## Searching over the thickness of a film with (10-10) faces for a chosen density of states near the Fermi level of Hf (hcp)

The question is at which thickness of a film with (10-10) faces the density of states near the Fermi level of Hf (hcp) reaches 1.266 states/eV per atom, within 0.005 states/eV per atom. I answered it with calculations using PBE in VASP. All calculations start from structures already relaxed with PBEsol. Runs were only possible at 5.5, 8.2, 11 and 13.7 Å, so the answer is limited to those points.

At 5.5 Å, the first calculation comes out at 1.480 states/eV per atom. With the first run at the end of the range already too high, the search could only move one way. Running 11 Å gave 1.267 states/eV per atom. Close enough: the result is within tolerance, and two runs were needed in total.